Candidates: 14 crystals that contain indium. Wanted: a Debye temperature of 89.42 K, allowing 20.00 K. Each is calculated in turn with PBE in GPAW 26.7.0.

The candidates and their volumes per atom, known from earlier runs:

```
candidate,structure,volume per atom (Å³)
In3SbAsP,Imm2,30.414
In4Sb3As,P-43m,34.370
In2CdTe2Se2,C2,33.584
In2BP3,I-4m2,20.711
AlInO3,R3c,10.573
AlIn3N4,P3m1,14.610
AlGaInSb3,Imm2,31.906
YScInN3,P3m1,12.994
K2InTl,F-43m,33.962
AlInO3,cubic perovskite,10.328
NaSrIn3P4,P-43m,28.285
InAg3,Cu3Au type,18.933
InAs,Pa-3,26.815
CsInI2,P-3m1,51.628
```

Guide for the search: among crystals that contain indium, the volume per atom and the Debye temperature have mostly moved in opposite directions in earlier results, a larger volume per atom going with a lower Debye temperature.

1. Run 1: InAg3, with a Debye temperature of 184.67 K.
2. The value is too high, so the next pick has a larger volume per atom. InAs, with 26.815 Å³, gives 230.85 K.
3. InAs breaks the rule of thumb, moving away from the target. So the volume per atom does not settle the matter by itself. Carrying on. Since the last result is too high, tried In4Sb3As (a larger volume per atom, 34.370 Å³) and got 195.72 K.
4. Too high, so next a crystal with a larger volume per atom: CsInI2 (volume per atom 51.628 Å³), which gives 93.17 K.

This is the crystal sought (target 89.42 K). Search stopped after four runs.